Sought here is the share of Mg replaced by Cd at which MgZnSe2 (P3m1) attains a band gap of 0.75 eV, within 0.08 eV, as calculated with LDA in the unnamed code. Calculations can only be run at 0, 33.3, 66.7 and 100 %.

The first run, at 0 %, gives 1.58 eV.

A value that is too high, from a first run at an extreme setting, leaves settings on one side only. Next in line was 66.7 %, which gave 0.99 eV.

The last two runs, joined by a straight line, point to about 94 %. Taking the nearest setting, 100 %, gives 0.61 eV.

Neither 66.7 % nor 100 % comes within the tolerance, although their results enclose 0.75 eV and no setting lies between them. Of the two, 100 % is closer, with 0.61 eV. Interpolating linearly gives about 88 % as the point where 0.75 eV would be reached.